## Which biaxial strain in the (010) plane yields the wanted volume per atom in Ti2NbGe6 (C222)

The goal is the biaxial strain in the (010) plane at which Ti2NbGe6 (C222) has a volume per atom of 15.72 Å³, to within 0.04 Å³. Each run uses PBE in ABINIT. Runs are possible only at -3, -2, -1 and 0 %.

The first run, at 0 %, gives 16.24 Å³.

The result is too high, and stretching a crystal usually gives it more volume. So -2 % is the next setting. It yields 15.74 Å³.

Close enough to the target of 15.72 Å³. The search ends after two runs.